This search finds the biaxial strain in the (0001) plane for which SiSnC2 (P6_3mc) reaches a density of 5.561 g/cm³, with a tolerance of 0.010 g/cm³. Runs use PBE+D3(BJ) in SIESTA. Runs are possible only at -2.4, -1.6, -0.8 and 0 %.

Run 1 is at 0 %: 5.337 g/cm³. The value is too low. Since stretching a crystal usually lowers its density, the next run uses −0.8 %, which gives 5.412 g/cm³. The last two runs, joined by a straight line, meet the target at roughly −2.39 %. The next run is at −2.4 %: 5.566 g/cm³. With this result inside the tolerance, the search ends. It took three runs.

The table gives every run from the preceding steps, ordered as they were performed.

| strain (%) | density (g/cm³) |
|---|---|
| 0 | 5.337 |
| −0.8 | 5.412 |
| −2.4 | 5.566 |